The runs below search for the biaxial strain in the (11-20) plane that gives Ga2AsP (R3m) an in-plane stress of −1.6 GPa, allowing 0.2 GPa either way. They were done with PET-OMat-S in UPET 0.3.1. The settings covered by the runs are -1.5, -0.75, +0.75 and +1.5 %. No other settings can be checked with this data.

The first run, at −1.5 %, gives −2.2 GPa.

Because more stretching needs more tensile stress, a value that is too low tells us which side to search next. The next setting is −0.75 %, with a result of −1.1 GPa.

The search ends without a match. Of the available settings, −1.5 % and −0.75 % are neighbours, and their results fall on either side of −1.6 GPa. Neither lies within the tolerance. The nearer one is −0.75 %, at −1.1 GPa. Interpolating linearly between them gives about −1.09 % for the target.